# Tuning the mean nearest-neighbour distance of Mg2Zn2SeS3 (P3m1) by biaxial strain in the (0001) plane

The aim was to find the biaxial strain in the (0001) plane at which the mean nearest-neighbour distance of Mg2Zn2SeS3 (P3m1) came to 2.3797 Å, within 0.0020 Å. The runs used SevenNet-l3i5+D3(BJ) in SevenNet 0.13.0. Only a fixed set of settings was available for the simulations: -1.6, -0.8, 0, +0.8 and +1.6 %.

A first calculation at 0 % yielded 2.3944 Å.
The value so far was too high. Since stretching a crystal usually moves its atoms apart, the next run used −0.8 %, which gave 2.3868 Å.
According to a linear estimate from the last two points, the target lay at about −1.55 %. The run at −1.6 %, the nearest setting, gave 2.3793 Å.
With that, the target of 2.3797 Å was met, and the search stopped.

The following table gathers the runs described so far, from first to last.

| strain (%) | mean nearest-neighbour distance (Å) |
|---|---|
| 0 | 2.3944 |
| −0.8 | 2.3868 |
| −1.6 | 2.3793 |